Among 11 crystals that contain tin, one was sought with an effective hole mass of 0.82 mₑ, within 0.05 mₑ. The GLLB-SC calculations, run in GPAW, took one candidate at a time. The atomic positions and cells came from an earlier relaxation with PBEsol. The minimum direct gap of the candidates had been calculated before, and the values appear in the table below.

```
candidate         minimum direct gap (eV)
CdHgSnS4 (I-4)                       2.09
TiSn3Se2S6 (Cm)                      0.86
HfSnSe2S2 (C2)                       2.23
ZnSnSeS (R3m)                        1.81
SnSiO4 (Cmmm)                        4.49
SiSnSe2S2 (C2)                       3.02
Ti3SnSe8 (P-4)                       1.80
Ge3SnO8 (Immm)                       3.08
SiSnS4 (I-4)                         3.90
Si7Ge8Sn (P-4m2)                     0.58
SnS2 (I4/m)                          1.34
```

For crystals that contain tin, earlier results suggested that a larger minimum direct gap usually meant a larger effective hole mass, so the search followed that lead.

TiSn3Se2S6 was calculated first. Its effective hole mass came to 0.72 mₑ. The result fell short, so a crystal with a larger minimum direct gap came next. SnS2, at 1.34 eV, gave 0.85 mₑ. With that result, the search had found its crystal after two runs.